Among 13 crystals of space group P-4m2, a crystal with a maximum zone-centre phonon frequency without LO shift of 523.28 cm⁻¹, within 20.00 cm⁻¹, was sought. Candidates were calculated one after another using SevenNet-0 in SevenNet 0.13.0. For each candidate, mean nearest-neighbour distance was available from earlier calculations and is shown here.

```json
[
  {"candidate": "GaInP2", "mean nearest-neighbour distance (Å)": 2.447},
  {"candidate": "LuTaS4", "mean nearest-neighbour distance (Å)": 2.618},
  {"candidate": "La2Ti3AuSi4", "mean nearest-neighbour distance (Å)": 2.690},
  {"candidate": "Si2SnCO8", "mean nearest-neighbour distance (Å)": 1.539},
  {"candidate": "Rb3K3Cu2O2", "mean nearest-neighbour distance (Å)": 2.956},
  {"candidate": "Co3Rh3WMo", "mean nearest-neighbour distance (Å)": 2.629},
  {"candidate": "HfSn3S8", "mean nearest-neighbour distance (Å)": 2.484},
  {"candidate": "MgZnO2", "mean nearest-neighbour distance (Å)": 1.997},
  {"candidate": "GaInN2", "mean nearest-neighbour distance (Å)": 2.042},
  {"candidate": "LaNbO4", "mean nearest-neighbour distance (Å)": 2.207},
  {"candidate": "HfSnO4", "mean nearest-neighbour distance (Å)": 2.056},
  {"candidate": "CuPTe2", "mean nearest-neighbour distance (Å)": 2.601},
  {"candidate": "CsVCuN2", "mean nearest-neighbour distance (Å)": 2.185}
]
```

Candidates were picked using a trend seen in earlier results for crystals of space group P-4m2, where those with a larger mean nearest-neighbour distance mostly showed a lower maximum zone-centre phonon frequency without LO shift.

The first calculation, for La2Ti3AuSi4, gave 353.99 cm⁻¹. Being too low, the value called for a crystal with a smaller mean nearest-neighbour distance. GaInP2, at 2.447 Å, was chosen and gave 311.41 cm⁻¹. Contrary to the rule of thumb, GaInP2 moved the result away from the target. This showed that mean nearest-neighbour distance alone did not decide the outcome, and the search went on. Being too low, the value called for a crystal with a smaller mean nearest-neighbour distance. CsVCuN2, at 2.185 Å, was chosen and gave 370.42 cm⁻¹. To bring the value up toward the target, MgZnO2 was taken next for its smaller mean nearest-neighbour distance of 1.997 Å. The result was 513.68 cm⁻¹. The tolerance was met with this crystal, and the search ended.